Finding the strain along [0001] under uniaxial stress that gives HfTiB4 (P6/mmm) a target density

Target: a density of 7.872 g/cm³ ± 0.009 g/cm³ for HfTiB4 (P6/mmm). The setting varied is strain along [0001] under uniaxial stress, and each run is a MACE-MPA-0 calculation in MACE. The available settings are limited to 0, +1.2, +2.4 and +3.6 %.

The search begins at 0 %, which yields 7.992 g/cm³. The current value is too high, and stretching a crystal usually lowers its density. The search therefore continued with +2.4 %, which produced 7.872 g/cm³. As this is close enough to the target of 7.872 g/cm³, no further runs were needed.